### Finding the strain along [001] under uniaxial stress at which TiSi3C4 (P-4m2) has the band gap we want

Here is the question. At which strain along [001] under uniaxial stress does the band gap of TiSi3C4 (P-4m2) reach 0.74 eV, within 0.01 eV? We answer it with GFN1-xTB calculations in tblite 0.8.0. There are runs at -1.2, 0, +1.2 and +2.4 %. Those are the only settings we can use.

At −1.2 %, the first run gives 0.79 eV. With the extreme setting yielding an excessive value in the first run, the remaining candidates all lie on a single side. The subsequent calculation at +1.2 % returns 0.73 eV. This meets the target 0.74 eV within the tolerance. No more runs are needed. Between the runs, interpolation gives about +0.80 % for a value of exactly 0.74 eV.